Which of 10 crystals that contain indium has a band gap of 1.294 eV, within 0.080 eV? The band gap is calculated for one candidate at a time with GLLB-SC in GPAW. The crystal structures used here were relaxed beforehand with PBEsol. For all candidates, the mean atomic mass is available before the search begins. The values are as follows.

<table>
<tr><th>candidate</th><th>structure</th><th>mean atomic mass (u)</th></tr>
<tr><td>Al2GaInN4</td><td>Pm</td><td>37</td></tr>
<tr><td>Al4GaInN6</td><td>P3m1</td><td>31</td></tr>
<tr><td>YGa4InN6</td><td>P3m1</td><td>47</td></tr>
<tr><td>GaInHgSe4</td><td>Aem2</td><td>100</td></tr>
<tr><td>InAlSb2</td><td>I-42d</td><td>96</td></tr>
<tr><td>AlIn2Sb3</td><td>I-4m2</td><td>104</td></tr>
<tr><td>LiIn2CuTe4</td><td>I-4</td><td>101</td></tr>
<tr><td>AlInAsP</td><td>R3m</td><td>62</td></tr>
<tr><td>Al7InN8</td><td>Pm</td><td>26</td></tr>
<tr><td>AlIn3P4</td><td>P3m1</td><td>62</td></tr>
</table>

In earlier results for crystals that contain indium, the band gap mostly falls as the mean atomic mass rises, so that a higher mean atomic mass goes with a smaller band gap. The candidates are chosen accordingly.

The first candidate is Al4GaInN6, with a calculated band gap of 2.672 eV. Since the value is too high, a candidate with a higher mean atomic mass is chosen next. This is AlInAsP, whose mean atomic mass is 62 u, and its result is 1.730 eV. To bring the value down, the next candidate should have a higher mean atomic mass. The choice is InAlSb2, at 96 u, which gives 1.299 eV. This value matches 1.294 eV within the tolerance, so this crystal is the one that was looked for.